## Search among crystals that contain tin for a specified volume per atom

The aim was to find which of 11 crystals that contain tin has a volume per atom of 25.91 Å³ to within 0.80 Å³. Candidates were calculated one after another with SevenNet at the SevenNet-0 level. Values of the mean atomic mass, available for all candidates beforehand, are collected below.

| candidate | structure | mean atomic mass (u) |
|---|---|---|
| Si4GeSnO12 | C2 | 27.5 |
| Sn3Te2Se | P-3m1 | 115.1 |
| Cu2SnS3 | Cc | 57.0 |
| Mg2HfSnO6 | P4/mmm | 44.2 |
| NaSnO3 | P4mm | 37.9 |
| SiSn2CO8 | Cmmm | 33.8 |
| CuAgHgSnTe4 | I-4 | 125.1 |
| IrSn4 | Ccce | 133.4 |
| SiGe4SnN8 | R3m | 39.2 |
| MgPt4Sn | F-43m | 153.9 |
| GeSn | NiAs type | 95.7 |

Candidates were selected with the help of earlier results for crystals that contain tin, which show that a higher mean atomic mass mostly coincides with a larger volume per atom. The first candidate was Sn3Te2Se, for which a volume per atom of 31.13 Å³ was obtained. As the value was too high, GeSn was taken next because of its lower mean atomic mass of 95.7 u. A value of 25.43 Å³ was obtained. This crystal is therefore the one that was sought, and the search was ended.